**Strain along [11-20] under uniaxial stress as a control on the transverse strain of HfCo6Si3Ge3 (P-6m2)**

We ask at which strain along [11-20] under uniaxial stress the transverse strain of HfCo6Si3Ge3 (P-6m2) reaches 0.355 %, within 0.030 %, and answer this with PBEsol calculations in GPAW. Calculations are available only at the following settings: -1.5, -0.75, +0.75 and +1.5 %.

The first run, at -0.75 %, gives 0.166 %.

The current value is too low, and the physics offers a clear guide here: a crystal that is stretched in one direction usually shrinks across it. Following this, the search turns to -1.5 %, where the value is 0.336 %. That result is close enough to the target, so no further runs are needed. In total the search took two runs.